Objective: find the share of Cd replaced by In at which the lattice parameter a of CdO (rock salt) reaches 4.7303 Å within 0.0020 Å. Each run is an r2SCAN calculation in VASP. Runs are available only at the following settings: 0, 6.25, 12.5 and 25 %.

At 12.5 %, the calculated value is 4.7399 Å. This is above the target. One run does not show in which direction to move, so a second run is made at 25 %. It gives 4.7587 Å. Assuming a linear dependence between the last two runs gives 6.1 %. The closest setting available, 6.25 %, yields 4.7316 Å. The tolerance is met. No further runs are made.